Controlling the lattice parameter a of GaInN2 (P6_3mc) by pressure

At what pressure does the lattice parameter a of GaInN2 (P6_3mc) reach 3.2539 Å within 0.0030 Å? Runs with PBEsol in VASP 6.6.1 settle this. Calculations are available only at 0, 2, 4, 6 and 8 GPa, so the answer must be chosen from these settings.

The search begins at 0 GPa with a value of 3.2952 Å.
It is known that pressure usually shortens the lattice parameters. The present value is too high, so the search moves to 4 GPa and obtains 3.2671 Å.
A linear estimate from the last two results puts the target at about 5.9 GPa, so the run is made at 6 GPa, the closest setting available, and gives 3.2539 Å.
With this result inside the tolerance, the search stops.